Target: a mean nearest-neighbour distance of 1.8364 Å for MgSiO3 (Pnma), within 0.0009 Å. Calculations with PBEsol in VASP 6.6.1 search over strain along [100] under uniaxial stress. Only the settings -0.75, 0, +0.75 and +1.5 % are available for runs.

A first calculation at 0 % yields 1.8392 Å. The value so far is too high. Since stretching a crystal usually moves its atoms apart, the next run uses −0.75 %, which gives 1.8349 Å. Neither −0.75 % nor 0 % gives a result within tolerance of the target, 1.8364 Å, although the target lies between their results. The nearer one is −0.75 % (1.8349 Å). By a straight line between the two, the target would be reached at about −0.49 %.